Our aim is a density of 6.29 g/cm³ for Sr3ZrHf2O9 (P4/mmm), within 0.03 g/cm³. The setting to vary is the biaxial strain in the (001) plane, and each run is a SevenNet-l3i5 calculation in SevenNet 0.13.0. Runs can be done at -3, -1.5, 0, +1.5 and +3 %, but not at any setting in between or beyond.

We start at 0 % and get 6.58 g/cm³. So far the value is too high. Since stretching a crystal usually lowers its density, the next setting to try is +1.5 %, which gives 6.42 g/cm³. From a straight line through the two latest results, the target should be reached at about +2.7 %. Running at +3 %, the nearest option, gives 6.28 g/cm³. This result is close enough, so no further runs are needed.

Here is the full list of runs, kept in the order in which we made them.

```
strain (%)	density (g/cm³)
0	6.58
1.5	6.42
3	6.28
```